Tuning the strain normal to the plane of Sr2SnO4 (I4/mmm) by biaxial strain in the (100) plane

At which biaxial strain in the (100) plane does Sr2SnO4 (I4/mmm) reach a strain normal to the plane of -0.649 %, within 0.100 %? We determine this by PBEsol calculations with VASP. The runs can only be carried out at the following settings: -2.4, -1.2, +1.2 and +2.4 %.

At -1.2 %, the first calculation gives 0.683 %.

Known from physics: a crystal that is stretched in a plane usually gets thinner across it. With the current value too high, the search moves to +2.4 % and obtains -1.184 %.

Drawing a straight line through the last two results, we expect the target near +1.4 %. The closest setting we can use is +1.2 %. It gives -0.622 %.

This lies within the tolerance around the target of -0.649 %, so the search ends after three runs.